Biaxial strain in the (0001) plane as a route to a target volume per atom in Sc2Ge2Te5 (P-3m1)

At which biaxial strain in the (0001) plane does the volume per atom of Sc2Ge2Te5 (P-3m1) reach 26.7 Å³, within 0.1 Å³? Calculations with LDA in CP2K answer this. The search is limited to the settings -2.4, -1.2, 0, +1.2 and +2.4 %, since runs are possible there and nowhere else.

The search starts at 0 %. The result is 27.1 Å³.

The current result is too high, and stretching a crystal usually gives it more volume. The search therefore continues with -2.4 %, which gives 26.3 Å³.

By a linear estimate from the last two runs, the target lies at about -1.2 %. The next run uses the nearest setting, -1.2 %, and gives 26.7 Å³.

This result is close enough to the target, so no further run is needed.